We look for the pressure at which the volume per atom of Si5Ge7 (Cm) reaches 21.5 Å³ within 0.1 Å³, and answer this with Tersoff calculations in LAMMPS 22 Jul 2025. Calculations are possible at 0, 1, 2 and 3 GPa and at no intermediate or further settings.

At 2 GPa, the first run yields 21.0 Å³.

So far the result is too low, and pressure lowers the volume per atom. The search therefore continues with 0 GPa and obtains 21.5 Å³. This is close enough to the target of 21.5 Å³, which ends the search after two runs.